PBEsol calculations in the unnamed plane-wave code are used to identify, among 13 crystals of space group Im-3m, a crystal whose transverse speed of sound equals 3.24 km/s within 0.09 km/s. One candidate is calculated at a time. The mean nearest-neighbour distance of each candidate, as known from earlier calculations, is listed in the following table.

```
candidate    mean nearest-neighbour distance (Å)
HfV3Co4                                    2.538
Th4AsP3                                    3.059
Cs4Br3Cl                                   3.640
Al4NiRu3                                   2.555
Ba4Zr3HfO12                                2.258
Al4RhRu3                                   2.576
Ti3W5                                      2.720
YSc3Cu4                                    2.829
Al4Co3Ni                                   2.455
Rb4Br3Cl                                   3.491
V3Mo5                                      2.652
K4Br3Cl                                    3.368
Y3ScCu4                                    2.922
```

For crystals of space group Im-3m, it is known from earlier results that the transverse speed of sound is mostly lower where the mean nearest-neighbour distance is larger. This relation is applied when candidates are chosen. The search begins with Rb4Br3Cl, for which a transverse speed of sound of 1.61 km/s is calculated. As the result is too low, Ti3W5 is calculated next, its mean nearest-neighbour distance of 2.720 Å being smaller. It yields 2.13 km/s. The result lies below the target, and the next candidate is therefore Ba4Zr3HfO12, whose mean nearest-neighbour distance is smaller at 2.258 Å. A value of 3.83 km/s is obtained. From a straight line through the two most recent results, a mean nearest-neighbour distance of about 2.418 Å is expected to meet the target. Al4Co3Ni (2.455 Å) comes closest among those left and gives 3.72 km/s. As the result is too high, V3Mo5 is calculated next, its mean nearest-neighbour distance of 2.652 Å being larger. It yields 3.23 km/s. This result is within the tolerance, so this crystal was identified as the one sought.